To find where the lattice parameter c of SnSiO4 (P2_1/c) comes to 5.215 Å, within 0.004 Å, we vary the pressure and calculate each setting with PBEsol in Quantum ESPRESSO. Each candidate setting must come from this list: 0, 2.5, 5 and 7.5 GPa.

Starting at 0 GPa, we get 5.287 Å. The current value is too high. It is known that pressure usually shortens the lattice parameters, so the search shifts to 5 GPa and finds 5.237 Å. A linear estimate places the target around 7.2 GPa. We take the nearest setting, 7.5 GPa, and obtain 5.214 Å. This one is within the tolerance, and the search finishes.